# Locating a target Debye temperature among crystals that contain oxygen

Suppose we need a crystal with a Debye temperature of 274.5 K, within 10.0 K, from a set of 12 crystals that contain oxygen. Calculations with rigid-ion Morse in LAMMPS are done for one candidate after another.

Earlier calculations give the volume per atom for every candidate, as listed in the following table.

<table>
<tr><th>candidate</th><th>structure</th><th>volume per atom (Å³)</th></tr>
<tr><td>Al2SnO5</td><td>Pnma</td><td>11.355</td></tr>
<tr><td>Mg4ZrSnO8</td><td>F-43m</td><td>11.938</td></tr>
<tr><td>MgTi2NiO6</td><td>R3</td><td>10.479</td></tr>
<tr><td>Ba2MnO3</td><td>C2/c</td><td>18.287</td></tr>
<tr><td>Zn2GeSnO6</td><td>C2/m</td><td>11.494</td></tr>
<tr><td>SiGeSn2O8</td><td>P2_1</td><td>10.351</td></tr>
<tr><td>CaZrO3</td><td>Imma</td><td>13.193</td></tr>
<tr><td>Ba2SnO4</td><td>I4/mmm</td><td>16.361</td></tr>
<tr><td>Mg3Zn2O5</td><td>C2/m</td><td>9.335</td></tr>
<tr><td>Ba4TiSnO8</td><td>C2/m</td><td>15.827</td></tr>
<tr><td>Sr3Zr2SnO9</td><td>P4/mmm</td><td>14.103</td></tr>
<tr><td>Mg5Zn2O7</td><td>R-3m</td><td>9.389</td></tr>
</table>

Earlier results help here. Among crystals that contain oxygen, those whose volume per atom is larger mostly have a Debye temperature that is lower, and this guides the choice.

Starting with CaZrO3, we obtain 642.7 K. This is too high, so we turn to a crystal with a larger volume per atom: Ba2MnO3, with 18.287 Å³. It gives 276.0 K. This is the crystal we wanted, and the search ended after two runs.